The search covers 15 crystals that contain chlorine. Its aim is a volume per atom of 12.02 Å³, within 0.70 Å³. Each step is one calculation with r2SCAN in VASP 6.6.1. The mean atomic mass of each candidate is already known. The table lists it.

```
candidate                 mean atomic mass (u)
Cs2SiCl6 (Fm-3m)                            56
K2PbClF6 (Fm-3m)                            43
LuYCl3F3 (Fmm2)                             53
Cs6Se2ICl (P-6m2)                          112
SnPbBi2Cl2O4 (Amm2)                         88
CsAgCl2 (P-3m1)                             78
CsYBr2Cl2 (R3m)                             75
CsAlBr2Cl2 (R3m)                            65
Bi4Se4I3Cl (Pm)                            131
KNaCl2 (Cmcm)                               33
NbNCl (Pmn2_1)                              47
Rb2SnBr4Cl2 (I4/mmm)                        76
VClF3 (cubic perovskite)                    29
Cd2AsCl (P-6m2)                             84
CsGeI2Cl (P4/mmm)                           99
```

The choice of candidate follows a rule for crystals that contain chlorine. In earlier results, a higher mean atomic mass mostly came with a larger volume per atom.

The first candidate is CsAgCl2. Its volume per atom comes out as 29.60 Å³. This is above the target. The next candidate should have a lower mean atomic mass. The choice is VClF3 (29 u), which gives 12.32 Å³. This crystal meets the target of 12.02 Å³. The search ends here.